Target: a volume per atom of 28.87 Å³, with a tolerance of 0.90 Å³. Candidates: 10 crystals of three elements. Each is calculated in turn with PBE in VASP 6.6.1.

The mean atomic mass of each candidate is already known and listed below:

| candidate | mean atomic mass (u) |
|---|---|
| TaNiB2 (Pnma) | 65 |
| Cr3Ir20C6 (Fm-3m) | 140 |
| In2SbAs (Pmn2_1) | 107 |
| YIn2Ni9 (P4/mbm) | 71 |
| Li4IN (R-3m) | 28 |
| HfNbSi4 (F222) | 64 |
| Y4FePb12 (Im-3m) | 170 |
| Al3GaO6 (R3) | 25 |
| BaLaBi (I4/mmm) | 162 |
| LaAuO2 (P-6m2) | 92 |

Among crystals of three elements, a higher mean atomic mass has mostly gone with a larger volume per atom in earlier results, and this guides which candidate we try.

The calculation for HfNbSi4, our first candidate, gives a volume per atom of 15.42 Å³.

The result is below the target, which points to a crystal with a higher mean atomic mass. For Cr3Ir20C6, with a mean atomic mass of 140 u, the value obtained is 12.78 Å³.

Cr3Ir20C6 does not follow the rule of thumb: its result lies further from the target. Other things besides the mean atomic mass matter, and the search continues. Because the result is too low, Y4FePb12 is calculated next. Its mean atomic mass of 170 u is higher, and it yields 28.78 Å³.

The result is close enough to 28.87 Å³, so we have found the crystal we were after.